Which of the 10 crystals that contain barium has a maximum zone-centre phonon frequency without LO shift of 143 cm⁻¹, within 7 cm⁻¹, is found by calculating candidates in turn with MACE-MPA-0 in MACE. Earlier calculations give the mean nearest-neighbour distance for each candidate, as listed below.

| candidate | mean nearest-neighbour distance (Å) |
|---|---|
| BaLi2O2 (I4_1/amd) | 2.003 |
| Ba2ZrPbO6 (Fm-3m) | 2.303 |
| Ba3In2Te3O3 (Imm2) | 2.565 |
| Ba2BiAsO6 (Fm-3m) | 2.159 |
| BaS (rock salt) | 3.232 |
| BaSr2Nb3O9 (P4/mmm) | 2.208 |
| BaAlInO4 (R3m) | 2.063 |
| BaCaZrHfO6 (Pmmm) | 2.253 |
| BaMgSO (Cmcm) | 2.339 |
| Ba2HfNbO6 (P4/mmm) | 2.259 |

In earlier results for crystals that contain barium, the mean nearest-neighbour distance and the maximum zone-centre phonon frequency without LO shift mostly move in opposite directions: a larger mean nearest-neighbour distance, a lower maximum zone-centre phonon frequency without LO shift. This trend guides the search among the candidates.

The first candidate is BaSr2Nb3O9. Its maximum zone-centre phonon frequency without LO shift comes out at 560 cm⁻¹.

Too high, so a larger mean nearest-neighbour distance is chosen: Ba3In2Te3O3, at 2.565 Å. Result: 548 cm⁻¹.

Since the value exceeds the target, we move to a larger mean nearest-neighbour distance and take BaS, whose mean nearest-neighbour distance is 3.232 Å. The result is 139 cm⁻¹.

This crystal meets the target 143 cm⁻¹ within the tolerance, so it is the one sought. The search ends after three runs.